Let's find which of 11 films that contain barium reaches a density of states near the Fermi level of 0.515 states/eV per atom, within 0.050 states/eV per atom. The density of states near the Fermi level of each candidate comes from PBEsol in Quantum ESPRESSO 7.5, one at a time. Earlier calculations give us the mean nearest-neighbour distance for each candidate. They are collected here:

```json
[
  {"candidate": "BaMn2P2(101)", "crystal structure": "–", "film": "7 Å, P at the surface", "mean nearest-neighbour distance (Å)": 2.42},
  {"candidate": "BaMnAu2(110)", "crystal structure": "P4/mmm", "film": "4.9 Å", "mean nearest-neighbour distance (Å)": 2.81},
  {"candidate": "BaCa(110)", "crystal structure": "CsCl type", "film": "13.1 Å", "mean nearest-neighbour distance (Å)": 3.90},
  {"candidate": "BaSrSi4(100)", "crystal structure": "I-4m2", "film": "4.5 Å", "mean nearest-neighbour distance (Å)": 2.60},
  {"candidate": "Ba2N(11-20)", "crystal structure": "R-3m", "film": "7.8 Å", "mean nearest-neighbour distance (Å)": 2.49},
  {"candidate": "Ba5Pb9Sb6(0001)", "crystal structure": "–", "film": "14 Å, Sb at the surface", "mean nearest-neighbour distance (Å)": 3.30},
  {"candidate": "BaSi2(11-20)", "crystal structure": "P6/mmm", "film": "8.2 Å", "mean nearest-neighbour distance (Å)": 2.72},
  {"candidate": "Ba2Ca3Si5(100)", "crystal structure": "–", "film": "11 Å, Ba at the surface", "mean nearest-neighbour distance (Å)": 2.73},
  {"candidate": "RbBa2Sn9(0001)", "crystal structure": "–", "film": "8 Å, Ba at the surface", "mean nearest-neighbour distance (Å)": 3.15},
  {"candidate": "BaSr2La(010)", "crystal structure": "–", "film": "13 Å, La at the surface", "mean nearest-neighbour distance (Å)": 3.87},
  {"candidate": "BaMoS3(10-10)", "crystal structure": "P6_3/mmc", "film": "5.8 Å", "mean nearest-neighbour distance (Å)": 2.56}
]
```

For films that contain barium, the mean nearest-neighbour distance and the density of states near the Fermi level have mostly risen together in earlier results: a larger mean nearest-neighbour distance, a higher density of states near the Fermi level. That tells us where to look next.

The first candidate is Ba5Pb9Sb6(0001), which gives 0.604 states/eV per atom. Too high. We go to a smaller mean nearest-neighbour distance and take RbBa2Sn9(0001), whose mean nearest-neighbour distance is 3.15 Å. That gives 0.957 states/eV per atom. The rule of thumb doesn't hold for RbBa2Sn9(0001): the result got further from the target, so other things matter besides the mean nearest-neighbour distance. We're over the target, so the next candidate should have a smaller mean nearest-neighbour distance. BaSrSi4(100) has 2.60 Å, and it comes out at 0.595 states/eV per atom. A linear estimate from the last two results points to a mean nearest-neighbour distance of roughly 2.48 Å. So we take Ba2N(11-20), whose mean nearest-neighbour distance is 2.49 Å, and get 0.395 states/eV per atom. If we draw a straight line through the last two points, the target sits at a mean nearest-neighbour distance near 2.56 Å. The closest remaining candidate is BaMoS3(10-10), at 2.56 Å, which gives 0.496 states/eV per atom. Since the result is within the tolerance of the target value, this is the crystal we wanted.